**Density of H7C11N (P2_1/c) as a function of pressure**

The density of H7C11N (P2_1/c) depends on the pressure. The setting at which it reaches 1.63 g/cm³, within 0.01 g/cm³, is located here by calculations with r2SCAN+D3(BJ) in the unnamed code. It should be understood that results can be obtained solely at 0, 1, 2 and 4 GPa.

The first run, at 0 GPa, gives 1.48 g/cm³. At this stage the result is too low. It is known that pressure raises the density, and the search therefore moves to 1 GPa, where the value is 1.56 g/cm³. On a linear estimate from the preceding two runs, the target should be met near 1.9 GPa. The next run is at 2 GPa, the nearest setting available, and gives 1.63 g/cm³. The result is thus close enough to the target, and the search is complete after three runs.